We have 10 crystals of space group P6_3/mmc. We want one with a maximum zone-centre phonon frequency without LO shift of 381.2 cm⁻¹, give or take 20.0 cm⁻¹. Each candidate is calculated in turn with PET-OMat-S in UPET.

The table gives the known mean atomic mass of each candidate:

| candidate | mean atomic mass (u) |
|---|---|
| Li3Mg | 11.28 |
| Zr2HfN3 | 67.16 |
| MgCd3 | 90.38 |
| AuCl | 116.21 |
| FeMoSn | 90.17 |
| BaPtS3 | 85.72 |
| Ta2GaFe3 | 99.86 |
| BaZrS3 | 64.95 |
| Ta3Al3C5 | 62.17 |
| TiRuSn | 89.22 |

Earlier results for crystals of space group P6_3/mmc show a trend. Those with a higher mean atomic mass mostly have a lower maximum zone-centre phonon frequency without LO shift. We use this to guide the choice.

The first candidate is BaPtS3. Its maximum zone-centre phonon frequency without LO shift comes out as 350.6 cm⁻¹. Below the target, so we move to a lower mean atomic mass. BaZrS3 (64.95 u) yields 353.8 cm⁻¹. The last result is too low. So the next candidate has a lower mean atomic mass: Ta3Al3C5, at 62.17 u. It gives 864.1 cm⁻¹. The search ends here without a match. From the results so far and the rule that guided the search, the wanted crystal should have a mean atomic mass between 62.17 u and 64.95 u. None of the untried candidates has a mean atomic mass in that range. The closest result was that of BaZrS3, at 353.8 cm⁻¹.